# Candidates from crystals that contain platinum for a required volume per atom

The task is to pick out, from 10 crystals that contain platinum, a crystal whose volume per atom is 13.60 Å³ within 0.05 Å³. Candidates are run one after another with LDA in VASP.

The table gives the mean atomic mass of every candidate, already known before the search.

| candidate | structure | mean atomic mass (u) |
|---|---|---|
| CaPt3PbO8 | R3m | 74 |
| CoPtSiGe | Pmn2_1 | 89 |
| AgPtIr3 | R3m | 176 |
| NbPtSi2 | P4/mmm | 86 |
| Al4CuPt3 | R3 | 95 |
| ZnPt | P4/mmm | 130 |
| Ca2Pt3O8 | R-3m | 61 |
| ZrPtGe2 | P4/nmm | 108 |
| Co2Pt2Si3Ge | Pm | 83 |
| ZnPt3 | Cu3Au type | 163 |

Past results for crystals that contain platinum: where the mean atomic mass is higher, the volume per atom is mostly larger too. Choosing candidates on that basis.

First candidate: CaPt3PbO8, volume per atom 13.47 Å³.

Too low, so next a crystal with a higher mean atomic mass: Co2Pt2Si3Ge (mean atomic mass 83 u), which gives 13.19 Å³.

Co2Pt2Si3Ge breaks the rule of thumb, moving away from the target. So the mean atomic mass does not settle the matter by itself. Carrying on. Going to a higher mean atomic mass because the value is too low: Al4CuPt3, mean atomic mass 95 u, result 13.94 Å³.

The last two results, joined by a straight line, meet the target at a mean atomic mass of about 90 u. Of the remaining crystals, CoPtSiGe (89 u) is closest. It gives 13.61 Å³.

This crystal meets the target of 13.60 Å³. Search ended after four runs.